I go through 9 crystals that contain copper one by one, calculating the density with PBEsol+D3 in GPAW, until one is within 0.20 g/cm³ of 8.84 g/cm³.

The candidates with their known mean atomic mass:

| candidate | mean atomic mass (u) |
|---|---|
| Al3Cu2 (P-3m1) | 41.6 |
| CuO (P4/mmm) | 39.8 |
| CuO (P4/nmm) | 39.8 |
| CuAu (P4/mmm) | 130.3 |
| AlCu (CsCl type) | 45.3 |
| Al3Cu (P4/mmm) | 36.1 |
| Al2Cu (I4/mcm) | 39.2 |
| AlCu3 (Cu3Au type) | 54.4 |
| Al2Cu (I4/mmm) | 39.2 |

In earlier results for crystals that contain copper, mean atomic masses and densities mostly rise together, a higher mean atomic mass with a higher density. That guides which candidate I try. Run 1 is CuO (P4/nmm), giving 5.98 g/cm³. That is below the target. I move to a higher mean atomic mass and take AlCu3 (54.4 u), which gives 7.80 g/cm³. Too low. I switch to a higher mean atomic mass, choosing CuAu at 130.3 u: 15.42 g/cm³. Stopping the search. The rule I followed, together with the results so far, points to a mean atomic mass between 54.4 u and 130.3 u for the crystal I am after. I have no untried candidate in that window. Of everything I computed, AlCu3 came closest, at 7.80 g/cm³.